This search went through 11 crystals that contain aluminium to find one with a Young's modulus of 104 GPa, within 10 GPa, with the Young's modulus obtained for each candidate in turn from PET-OMat-S calculations in UPET. We started from the formation energy of the candidates, which earlier calculations had already provided, as given below.

```
candidate         structure  formation energy (eV/atom)
Al2NiPt5             I4/mmm                     -0.6675
Al2Ni3Cu3             P-4m2                     -0.3451
CaYAl8                 Cmmm                     -0.2178
Al2CoCu2                R3m                     -0.0083
LaAl2Co                Cmmm                     -0.4124
Al2Cu          antifluorite                     -0.1860
TiTaAl2Co4           P4/mmm                     -0.4601
NbV2Al                 Ama2                     -0.1212
Sc6Al4GaInN12           P-1                     -1.2991
V8Al2C3N3              P3m1                     -0.7591
YAl3Ag2              P6/mmm                     -0.2993
```

Among crystals that contain aluminium, earlier results indicated that the Young's modulus was mostly lower where the formation energy was higher. The search was guided by this.

The calculation for the first candidate, CaYAl8, gave 41 GPa. Because the last result was too low, TiTaAl2Co4, with a lower formation energy of -0.4601 eV/atom, was calculated next and gave 181 GPa. A linear estimate based on the last two results gave a formation energy of about -0.3268 eV/atom. Al2Ni3Cu3, with -0.3451 eV/atom, came nearest of the candidates left and gave 165 GPa. That was too high, so a crystal with a higher formation energy came next: YAl3Ag2, whose formation energy was -0.2993 eV/atom. It gave 101 GPa. This crystal met the requirement, and no further candidates were checked.